**The shear modulus of crystals that contain strontium: locating a crystal with a wanted value**

Here it is shown how one of 14 crystals that contain strontium can be found with a shear modulus within 3.00 GPa of 87.88 GPa. Each calculation is made with PET-OMat-S in UPET and covers a single candidate. For each candidate, the mean nearest-neighbour distance has been calculated before. The values are as follows.

| candidate | structure | mean nearest-neighbour distance (Å) |
|---|---|---|
| SrZrGa2Pb2 | Amm2 | 2.97 |
| SrAl2 | cubic Laves | 3.10 |
| Sr4Sn2BiSbP4 | I4mm | 2.69 |
| Sr2NbAlO6 | P4/mmm | 2.10 |
| BaSrPCl | P4/mmm | 3.17 |
| BaSrSi4 | P-3m1 | 2.71 |
| Sr2MnOsO6 | P4/mmm | 2.12 |
| SrCd3Se4 | Pm-3m | 2.96 |
| SrPd2 | cubic Laves | 2.97 |
| SrPdPt | Imma | 2.94 |
| Sr2CaAsBr3 | P4/mmm | 3.07 |
| BaSrSi | half-Heusler | 3.39 |
| SrFePt | Imma | 2.84 |
| SrCa2As2 | P-3m1 | 3.01 |

Among crystals that contain strontium, a larger mean nearest-neighbour distance has mostly been found together with a lower shear modulus in earlier results. The search is guided by this rule.

1. The search is started with BaSrPCl. Its shear modulus comes out as 20.82 GPa.
2. The value is too low. The next candidate is therefore Sr2MnOsO6, whose mean nearest-neighbour distance of 2.12 Å is smaller, and 56.04 GPa is found for it.
3. A smaller mean nearest-neighbour distance should bring the value up, so Sr2NbAlO6 is chosen, with 2.10 Å. Its result is 105.15 GPa.

Here a search is seen to end without a result. The guiding rule and the values obtained so far suggest that the wanted mean nearest-neighbour distance lies between 2.10 Å and 2.12 Å. However, no remaining candidate has a mean nearest-neighbour distance in this window, so no further run is made. The closest value, 105.15 GPa, belongs to Sr2NbAlO6.